## Locating the pressure at which Ge5Te4S (I4/mmm) attains a given density

Calculations with PBE in Quantum ESPRESSO 7.5 are used to locate the pressure at which the density of Ge5Te4S (I4/mmm) reaches 5.790 g/cm³ to within 0.020 g/cm³. Runs are limited to 0, 1, 2 and 4 GPa, and no intermediate settings are available.

Starting at 4 GPa, we obtain 6.223 g/cm³. Physically, pressure raises the density. As the value so far is too high, the next run was made with 2 GPa, which yields 6.025 g/cm³. Drawing a straight line through the two most recent points gives about -0.4 GPa for the target. The closest setting we can use is 0 GPa, and it yields 5.798 g/cm³. With 5.798 g/cm³ at 0 GPa, the target is reached, and the search stops after three runs.